**Screening films that contain aluminium for a given band gap**

The task is to find, among 8 films that contain aluminium, one whose band gap is 0.165 eV to within 0.020 eV. Each candidate is calculated in turn with PBE in the unnamed plane-wave code. Earlier calculations provide the mean nearest-neighbour distance for all candidates, listed here.

| candidate | crystal structure | film | mean nearest-neighbour distance (Å) |
|---|---|---|---|
| Al2In2CoAu(11-20) | R-3m | 8.4 Å | 2.5048 |
| Al3Ga2(010) | C2/m | 7.4 Å | 2.7986 |
| Al2TeC(11-20) | R3m | 5.4 Å | 2.1026 |
| MgAlInO4(11-20) | R3m | 6.6 Å | 1.9201 |
| AlGa2P3(010) | Imm2 | 5.8 Å | 2.3593 |
| LaAl3Ag(100) | I4mm | 6.6 Å | 2.7364 |
| Al2SbP(110) | – | 8 Å, Sb at the surface | 2.4132 |
| AlIn6(100) | C2/m | 17.5 Å | 3.1518 |

Earlier results for films that contain aluminium show that those with a larger mean nearest-neighbour distance mostly have a smaller band gap. We use this to guide the choice.

We start with AlGa2P3(010). Its band gap is 0.470 eV. Too high. We therefore choose Al2In2CoAu(11-20), with a larger mean nearest-neighbour distance of 2.5048 Å, and obtain 0.000 eV. The linear estimate gives a mean nearest-neighbour distance of about 2.4537 Å. The nearest candidate left is Al2SbP(110), whose mean nearest-neighbour distance is 2.4132 Å, and its result is 0.172 eV. This crystal meets the target of 0.165 eV within the tolerance, so it is the one we were looking for. The search took three runs.